Searching among crystals that contain tin for a chosen longitudinal speed of sound

To find which of 9 crystals that contain tin reaches a longitudinal speed of sound of 4.02 km/s within 0.04 km/s, candidates are calculated in turn with LDA in CP2K.

The mean nearest-neighbour distance of each candidate is already known from earlier calculations and is listed in the table below.

```
candidate   structure  mean nearest-neighbour distance (Å)
ZnNiSn2         P-3m1                                2.523
Ca6SnBiN2       Fm-3m                                2.599
GeSn2C           P3m1                                2.285
PbSnS2         P4/mmm                                2.875
TiSn3S8          R-3m                                2.477
SiGe4Sn5           Cm                                2.507
SnPb2TeS2        C2/m                                2.899
GeSn2TeSe3         Cm                                2.766
GeSnS2             Pm                                2.462
```

Among crystals that contain tin, a larger mean nearest-neighbour distance has mostly gone together with a lower longitudinal speed of sound in earlier results, and the search uses this as a guide.

1. The first candidate is SnPb2TeS2, and its longitudinal speed of sound comes out as 3.63 km/s.
2. To raise the value toward the target, we move to a smaller mean nearest-neighbour distance with Ca6SnBiN2, whose mean nearest-neighbour distance is 2.599 Å. Its result is 5.25 km/s.
3. A straight line through the last two results puts the target at a mean nearest-neighbour distance of about 2.827 Å. Of the crystals left, PbSnS2 comes nearest (2.875 Å), and it gives 4.10 km/s.

No untried candidate has a mean nearest-neighbour distance between 2.875 Å and 2.899 Å, which is the range that the results and the search rule point to. The nearest value found was 4.10 km/s, for PbSnS2. For this reason the search is closed without a match.